The question for Ti3VO8 (Cmmm) is at which biaxial strain in the (100) plane its strain normal to the plane reaches 0.983 %, within 0.100 %. We answer it with MACE-MPA-0 calculations in MACE 0.3.16. We can run the calculations at -2.4, -1.2, +1.2 and +2.4 % and at no other settings.

The first run, at −1.2 %, gives 0.486 %.

So far the result is too low. We know that a crystal that is stretched in a plane usually gets thinner across it, so that points to −2.4 % as the next setting. It gives 0.957 %.

That result is within the tolerance, which wraps up the search after two runs.